Which of 11 crystals that contain nitrogen has a density of 13.7 g/cm³, within 0.5 g/cm³? To answer this, the density is calculated with r2SCAN+D4 in the unnamed code for one candidate after another. The table below lists the mean atomic mass of each candidate, which is already known.

```
candidate         mean atomic mass (u)
BN (P6_3/mmc)                       12
Cu3N (ReO3 type)                    51
TaN (rock salt)                     97
TaN (P-62m)                         97
TcN2 (fluorite)                     42
HfN (rock salt)                     96
YN (rock salt)                      51
TiN (rock salt)                     31
AlN (rock salt)                     20
BN (Fmm2)                           12
TaN (P6/mmm)                        97
```

Since earlier results for crystals that contain nitrogen mostly pair a higher mean atomic mass with a higher density, the mean atomic mass of each candidate serves as a guide to its density.

A first calculation for AlN gives a density of 4.2 g/cm³. Since the value is too low, the next choice is HfN, with a higher mean atomic mass of 96 u. The result is 13.9 g/cm³. This crystal meets the requirement, and the search ends here.